### Selection of crystals that contain vanadium with a given density

The aim is to find, among 12 crystals that contain vanadium, one with a density of 7.4 g/cm³ within 0.2 g/cm³. Candidates are calculated one after the other with PBEsol in GPAW.

For all candidates, the mean atomic mass is known in advance:

```
candidate      structure  mean atomic mass (u)
CsVMo2O8           P-3m1                 41.98
VAlC2               P3m1                 25.49
V3Cr5             P4/mmm                 51.60
V2W2Si5Ge3            Pm                 68.99
Ti3V2Si3        P6_3/mcm                 41.22
TiV2N3            I4/mmm                 31.96
VMo2N3             P-6m2                 47.48
HfVSiGe             Pmm2                 82.54
V6SiGe             P-6m2                 50.80
V3Al               Pm-3n                 44.95
VFeSi       half-Heusler                 44.96
VMo2Si5Ge             Cm                 50.66
```

The choice is guided by earlier results for crystals that contain vanadium, in which a higher mean atomic mass mostly coincides with a higher density. Starting with VMo2Si5Ge, the result is 6.3 g/cm³. Being below the target, this calls for a higher mean atomic mass. V2W2Si5Ge3, at 68.99 u, gives 8.4 g/cm³. This is too high, so a crystal with a lower mean atomic mass is next: V3Cr5, with a mean atomic mass of 51.60 u. It gives 7.3 g/cm³. With a result inside the tolerance, this is the crystal sought, found after three runs.